At what biaxial strain in the (001) plane does AlIn4Sb3P2 (Imm2) reach a volume per atom of 29.64 Å³, to within 0.03 Å³? Calculations with PBEsol in VASP can settle this. For this one, runs can be done at -1, -0.5, 0, +0.5 and +1 % and nowhere in between.

Starting at 0 %, the run gives 29.53 Å³. At this point the result is too low. The physics helps here: stretching a crystal usually gives it more volume. So +1 % is the sensible next step, and it returns 29.77 Å³. A straight line through the last two runs reaches the target at about +0.46 %. The nearest available setting is +0.5 %, which gives 29.65 Å³. That meets the target within the tolerance, and the search ends here.